Screening of phosphorus-doped crystals for a chosen substitution energy

The question is which of 12 phosphorus-doped crystals has a substitution energy of 6.0 eV, within 0.2 eV. The substitution energy is calculated with PBE in VASP, one candidate at a time.

The change in volume per atom of each candidate is known from earlier calculations. The values are listed below.

```
candidate    crystal structure                     defect  change in volume (%)
Mg2CdO3                  P-3m1  P-doped, cell of 24 atoms                  6.70
CdTe               zinc blende  P-doped, cell of 32 atoms                 -2.25
WB2                   P6_3/mmc  P-doped, cell of 48 atoms                  1.85
Zn5HgSe3S3                P3m1  P-doped, cell of 36 atoms                 -0.12
Hf3CN2                   P-3m1  P-doped, cell of 24 atoms                  3.60
Hf3TiC4                   R-3m  P-doped, cell of 32 atoms                  2.65
YScTa2O8                    P2  P-doped, cell of 24 atoms                  3.39
Si                     diamond  P-doped, cell of 54 atoms                 -0.48
Cu3AuSO                    R3m  P-doped, cell of 24 atoms                 -3.11
Si9Ge                       Cm  P-doped, cell of 30 atoms                 -0.89
SiC                       R-3m  P-doped, cell of 28 atoms                 -1.16
Al2Ga2BiAs3                 Pm  P-doped, cell of 32 atoms                 -0.80
```

Among phosphorus-doped crystals, a larger change in volume per atom mostly goes with a higher substitution energy. Earlier results show this. The search uses it as a guide.

First, P-doped Al2Ga2BiAs3 is tried. Its substitution energy is 0.0 eV. The last result is too low. A crystal with a larger change in volume per atom is next. This is P-doped Mg2CdO3, with a change in volume per atom of 6.70 %. It gives 6.1 eV. This is the crystal looked for. The search concludes.